Aim: find the strain along [11-20] under uniaxial stress at which BiSb5Te6 (P3m1) has a volume per atom of 31.539 Å³ (tolerance 0.008 Å³). Method: PBE+D3(BJ), run in VASP. Possible settings for the runs: -0.5, 0, +0.5 and +1 % only.

Starting at 0 % gives 31.487 Å³. As the value is too low and stretching a crystal usually gives it more volume, the search moves to +1 %. This gives 31.589 Å³.

Drawing a straight line through the last two points puts the target near +0.51 %. The closest setting on offer is +0.5 %. Result: 31.536 Å³. Inside the tolerance, so search finished. Total: three runs.